Which of 11 crystals that contain selenium has a minimum direct gap of 1.83 eV, within 0.08 eV? The minimum direct gap is calculated for one candidate at a time, with revPBE in FLEUR. Structure relaxation was done separately, with PBEsol. For every candidate, the mean atomic mass is known in advance:

\begin{tabular}{lrr}
\hline
candidate & structure & mean atomic mass (u) \\
\hline
SnSeS & R3m & 77 \\
Pb2SeS & R-3m & 131 \\
SrSe & rock salt & 83 \\
Ga4TeSeS2 & Pm & 69 \\
Pb2SeS & P4/mmm & 131 \\
Cd3HgSe4 & Cm & 107 \\
ZnSe & P4\_2/mnm & 72 \\
CaLuScTe2Se2 & P2/m & 96 \\
Mg2SeS & P4/mmm & 40 \\
PbSe & rock salt & 143 \\
YHSe & P-6m2 & 56 \\
\hline
\end{tabular}

For crystals that contain selenium, earlier results help. When the mean atomic mass is higher, the minimum direct gap is mostly smaller. The choice follows this trend.

The search begins with Cd3HgSe4. It gives 0.32 eV. The value is below the target. Next is Mg2SeS, with a lower mean atomic mass of 40 u. It gives 2.40 eV. Draw a straight line through the last two results. It reaches the target near a mean atomic mass of 58 u. The closest remaining candidate is YHSe (56 u), which gives 1.94 eV. The linear estimate is a mean atomic mass of about 60 u. Nearest among the rest is Ga4TeSeS2, with 69 u. Its result is 1.59 eV. After four runs, no match has turned up. The guiding rule, together with these results, places the wanted mean atomic mass between 56 u and 69 u. No candidate left to try lies inside that window. Of all the crystals computed, YHSe came nearest, with 1.94 eV.